At what share of W replaced by Ta does the lattice parameter c of WB (I4_1/amd) come to 16.9309 Å, within 0.0090 Å? This is settled by calculations with r2SCAN in the unnamed plane-wave code. Runs could be performed at 0, 5, 12.5 and 25 % and at no other settings.

A first calculation at 12.5 % gives 16.9705 Å. The value is too high, but one run cannot show the direction. A second run at 25 % gives 17.0823 Å.

Drawn through the last two runs, a straight line meets the target at about 8.1 %. The next run is at 5 %, the nearest setting, and gives 16.9346 Å. This is close enough to the target, and three runs suffice.

Each run described above appears in the table below, in the order carried out.

| share replaced (%) | c (Å) |
|---|---|
| 12.5 | 16.9705 |
| 25 | 17.0823 |
| 5 | 16.9346 |